Which strain along [010] under uniaxial stress gives VSe (Cmcm) a mean nearest-neighbour distance of 2.5637 Å, within 0.0010 Å? This is found by calculation, with PBEsol in GPAW. Calculations are limited to -1.5, 0, +1.5 and +3 %.

First run at -1.5 %: the result is 2.5489 Å. The value so far is too low. Since stretching a crystal usually moves its atoms apart, the next setting is +1.5 %, on the side this points to. It gives 2.5632 Å. That is within the tolerance, so the search ends here.